# Candidates for a given formation energy from crystals of 5 elements

We look for a crystal among 10 crystals of 5 elements whose formation energy is −1.3458 eV/atom, to within 0.0400 eV/atom. Each candidate is calculated in turn, using LDA in SIESTA 5.4.2. For each candidate, the mean nearest-neighbour distance is already available from earlier calculations. These values are collected in the following table.

```
candidate	structure	mean nearest-neighbour distance (Å)
ZrHfTiNbO8	P2	1.980
Ta4NbWC2N4	Imm2	2.062
NiPdIr2SiGe3	Pm	2.400
Mg2ZnCdS3O	Pm	2.170
Ti2PdPtSiGe	P-4m2	2.514
Hf2W2Te6SeS	Pm	2.645
NbMoSn2Se3S5	Cm	2.483
Ti2PdPtSiGe	Pmm2	2.511
AgAuHgSiTe4	I-4	2.615
Mg3CdTe2SeS	Pmm2	2.583
```

Among crystals of 5 elements, a larger mean nearest-neighbour distance mostly goes with a higher formation energy. The search uses this rule to choose the next candidate.

The calculation for Hf2W2Te6SeS comes first. It yields −0.4667 eV/atom. Too high, so we move to a smaller mean nearest-neighbour distance. The candidate is NiPdIr2SiGe3, at 2.400 Å. The calculation yields −0.4356 eV/atom. The result for NiPdIr2SiGe3 runs against the rule. Clearly mean nearest-neighbour distance is not the only factor. To bring the value down, we move to Mg2ZnCdS3O, whose mean nearest-neighbour distance of 2.170 Å is smaller. Its result is −1.3657 eV/atom. This is the crystal that was looked for. No further candidates need to be checked.